The task is to find, among 12 crystals of space group P-6m2, one with an elastic constant C12 of 192 GPa within 4 GPa. Each candidate is calculated in turn with PBEsol in the unnamed plane-wave code.

The mean nearest-neighbour distance of each candidate is known from earlier calculations:

```
candidate  mean nearest-neighbour distance (Å)
TaNb5N6                                 2.1918
TaWCN                                   2.1832
CuRh3                                   2.6245
VW2N3                                   2.1252
VMo3N4                                  2.1209
Ta4NbN5                                 2.2134
NiAg3                                   2.6869
Fe3Ge2                                  2.3449
In2Ni3Pd                                2.5310
ZrAlWC                                  2.3461
ZrNb3N4                                 2.1962
W2SiC                                   2.2885
```

To choose the next candidate, use the trend seen earlier for crystals of space group P-6m2: those with a larger mean nearest-neighbour distance mostly have a lower elastic constant C12. The search begins with In2Ni3Pd, which gives 126 GPa. The result lies below the target, so Ta4NbN5, whose mean nearest-neighbour distance is smaller at 2.2134 Å, is tried. It gives 213 GPa. Next comes W2SiC, whose mean nearest-neighbour distance of 2.2885 Å is nearest to 2.2901 Å, where a straight line through the last two results reaches the target. It gives 189 GPa. That matches the target of 192 GPa, and the search stops after three runs.